Task: find the biaxial strain in the (001) plane that gave SiO2 (rutile) a maximum zone-centre phonon frequency without LO shift of 882.26 cm⁻¹, to within 2.00 cm⁻¹. The calculations were done with PBEsol in VASP. The available settings were 0, +0.8, +1.6 and +2.4 %, and no calculations were made between or beyond them.

The search started with a run at 0 %, which gave 925.97 cm⁻¹. With the first run at the end of the available range and its result too high, every remaining candidate lay on one side. We took +1.6 % next and obtained 894.88 cm⁻¹. According to a straight line through the two latest points, the target lay near +2.25 %. A run at +2.4 %, as close to this as possible, gave 881.07 cm⁻¹. The result was close enough to 882.26 cm⁻¹, within the tolerance, and the search stopped here.

For reference, the runs were tabulated as follows, in the sequence in which they were performed.

| strain (%) | max. phonon at Γ, no LO shift (cm⁻¹) |
|---|---|
| 0 | 925.97 |
| 1.6 | 894.88 |
| 2.4 | 881.07 |